## Finding the volume per atom that gives Ca (fcc) the pressure I want

To find the volume per atom at which Ca (fcc) has a pressure of 2.5 GPa (within 0.2 GPa), I ran a series of revPBE calculations with the unnamed code. Only 38.656, 40.413, 42.17, 43.361, 43.928, 45.685, 47.442 and 49.199 Å³ are available as settings for the runs.

Starting at 43.928 Å³, the calculation yields 0.0 GPa. At this point the result is too low. We know that a smaller volume means a higher pressure, so the search moves to 38.656 Å³, and that run gives 2.6 GPa. That falls within the tolerance, so no further runs are needed. Interpolated from the runs, exactly 2.5 GPa corresponds to around 38.859 Å³.